Which of 13 crystals of space group P4/m has a density of states near the Fermi level of 0.61 states/eV per atom, within 0.04 states/eV per atom? We calculate the density of states near the Fermi level with PBEsol in VASP 6.6.1, one candidate at a time.

The table below lists the mean atomic mass of each candidate, which is already known.

| candidate | mean atomic mass (u) |
|---|---|
| Al5Rh4Ir | 73.88 |
| SrHfB4C4 | 35.74 |
| Sr2ZrNbO6 | 45.54 |
| HfTi5Ga4 | 69.67 |
| Li2NbBiO6 | 41.18 |
| SrZrB4C4 | 27.01 |
| Mn5Co4Pd | 61.68 |
| Co4PdPt5 | 131.76 |
| ReMoS6 | 59.32 |
| LaScB4C4 | 27.51 |
| HfTi5Si4 | 53.02 |
| SrTiB4C4 | 22.68 |
| In5Ni4Cu | 87.24 |

We can narrow the search with a trend seen in earlier results for crystals of space group P4/m: those with a higher mean atomic mass mostly also have a higher density of states near the Fermi level.

For Li2NbBiO6, the first candidate, the calculated density of states near the Fermi level is 0.04 states/eV per atom. The value falls short of the target, so we go to a higher mean atomic mass. For In5Ni4Cu (mean atomic mass 87.24 u), the result is 0.37 states/eV per atom. Drawing a straight line through the previous two points, the target should be near a mean atomic mass of 120.74 u. The nearest remaining candidate is Co4PdPt5, at 131.76 u, which gives 1.43 states/eV per atom. After three runs, the search ends without a match. From the results so far and the rule that guided the search, the crystal we are looking for should have a mean atomic mass between 87.24 u and 131.76 u. However, none of the untried candidates falls in that range. The closest result was that of In5Ni4Cu, at 0.37 states/eV per atom.